Tuning the density of Sc3Ga2N5 (I4/mmm) by varying the biaxial strain in the (001) plane

The aim was a density of 5.180 g/cm³ for Sc3Ga2N5 (I4/mmm), within 0.020 g/cm³, by varying the biaxial strain in the (001) plane. Calculations used PET-OMat-S+D3(BJ) in UPET. Only -2.4, -1.2, 0, +1.2 and +2.4 % are available as settings for the runs.

At 0 %, the result is 5.346 g/cm³. It is known that stretching a crystal usually lowers its density. The result so far was too high, so the next setting was +2.4 %. This gave 5.184 g/cm³. The result is close enough to 5.180 g/cm³, so no further runs were needed.